Finding the strain along [100] under uniaxial stress that gives Zn5Te2Se2S (Imm2) a target minimum direct gap

The minimum direct gap of Zn5Te2Se2S (Imm2) depends on the strain along [100] under uniaxial stress, and the task is to find the setting at which it equals 1.38 eV within 0.01 eV. All calculations use SCAN in VASP. Structural relaxation had been carried out with r2SCAN before the properties were calculated. It should be kept in mind that the runs are restricted to the settings -2.4, -1.6, -0.8 and 0 %.

As a starting point, a run at 0 % yields 1.42 eV. With the first run at an extreme setting and its value too high, all remaining choices lay on one side. Of these, −0.8 % was taken next. Its result was 1.38 eV. With this result the target of 1.38 eV is met within the tolerance, and the search ends.